Locating a prescribed mean nearest-neighbour distance within crystals that contain lead

Among 13 crystals that contain lead, one with a mean nearest-neighbour distance of 3.010 Å, within 0.040 Å, is wanted. Calculations with MACE-MPA-0 in MACE 0.3.16 treat one candidate at a time. The candidates and their known mean atomic masses appear in the table.

```
candidate            structure  mean atomic mass (u)
ZrIn2PbO6                  R32                    62
Sr2Pb2As3Cl3                Cm                    92
Pb8SeS7                   P2/m                   123
K2HfPbO4                 P-3m1                    66
PbTiO3        cubic perovskite                    61
SnPb4Se5                I4/mmm                   134
NbPbO3        cubic perovskite                    70
CaTi2PbO6                 Amm2                    44
SiSn2PbO8                I-4m2                    50
Si2PbC3                   P3m1                    50
CaZr2PbO6               P4/mmm                    53
ZrSn2Pb3O9                Cmmm                    73
PbBiSbTe4                I-4m2                   150
```

For crystals that contain lead, previous results link the two properties. A higher mean atomic mass usually comes with a larger mean nearest-neighbour distance. This guides the choice. For K2HfPbO4, the first candidate, the calculation yields 2.312 Å. This is too low, so a crystal with a higher mean atomic mass comes next. It is Pb8SeS7, with a mean atomic mass of 123 u, and it gives 3.011 Å. Pb8SeS7 meets the target of 3.010 Å with 3.011 Å, after two runs.